At which biaxial strain in the (110) plane does the strain normal to the plane of BeS (zinc blende) reach −0.6 %, within 0.1 %? You answer this with r2SCAN calculations in VASP 6.6.1. You can run the calculation only at -1.5, -0.75, +0.75 and +1.5 %.

A first calculation at −1.5 % gives 0.7 %. The current value is too high. From physics we know that a crystal that is stretched in a plane usually gets thinner across it, so +0.75 % is the sensible next choice. It yields −0.3 %. Drawing a straight line through the last two results puts the target near +1.42 %. The run at +1.5 %, the nearest setting, gives −0.6 %. The value is within the tolerance, and the search ends after three runs.